Tuning the minimum direct gap of YScO3 (R-3c) by pressure

Task: find the pressure at which YScO3 (R-3c) has a minimum direct gap of 3.49 eV (tolerance 0.01 eV). Calculations are run with PBE in VASP 6.6.1. Runs are possible only at the following settings: 0, 2.5, 5 and 10 GPa.

The search begins at 5 GPa, which gives 3.45 eV. This is too low. The direction is not known from one run, so a second run is made at 2.5 GPa. It gives 3.43 eV.

A straight line through the last two runs reaches the target at about 10.0 GPa. The nearest available setting, 10 GPa, gives 3.49 eV. This meets the target of 3.49 eV within the tolerance. No further runs were made.